**Search over the biaxial strain in the (001) plane for a target density of NaInO (P4/mmm)**

To locate the biaxial strain in the (001) plane giving a density of 4.77 g/cm³ (within 0.02 g/cm³) for NaInO (P4/mmm), a series of PBE+rVV10L calculations was run in VASP 6.6.1. The grid of settings comprised -2.4, -1.2, 0, +1.2 and +2.4 % only.

The first run, at 0 %, gave 4.98 g/cm³. Because stretching a crystal usually lowers its density, and the result up to that point was too high, +1.2 % was chosen next. It gave 4.87 g/cm³. A straight line through the last two runs reached the target at about +2.3 %. The nearest available setting was +2.4 %, which gave 4.77 g/cm³. The result met the target of 4.77 g/cm³ within the tolerance, so no further runs were made.